The aim here is to find the biaxial strain in the (001) plane for which BaAl2In2 (Imm2) has a volume per atom of 26.4 Å³, within 0.1 Å³, using PBEsol calculations in VASP. Runs are limited to 0, +1.2, +2.4 and +3.6 %, and no intermediate settings are available.

We begin at +3.6 %, which gives 27.0 Å³. So far the value is too high. It is known that stretching a crystal usually gives it more volume. The search therefore moves to +2.4 %, which gives 26.7 Å³.

A linear estimate from the last two results places the target near +1.2 %. We therefore run at +1.2 %, the closest available setting, and obtain 26.4 Å³. This agrees with the target of 26.4 Å³ within the tolerance, and the search ends after three runs.